**The transverse strain of Na2CaIN (P4/mmm) as a function of strain along [100] under uniaxial stress**

In this example, runs with PBE in VASP are made at different settings of strain along [100] under uniaxial stress until the transverse strain of Na2CaIN (P4/mmm) lies within 0.050 % of -0.539 %. For this question, the available settings are -3, -1.5, +1.5 and +3 % only.

We begin at +1.5 %, which yields -0.271 %.

The value so far is too high. Since a crystal that is stretched in one direction usually shrinks across it, the next setting is +3 %, which gives -0.526 %. The answer is therefore +3 %, which gives -0.526 %. The search required two runs.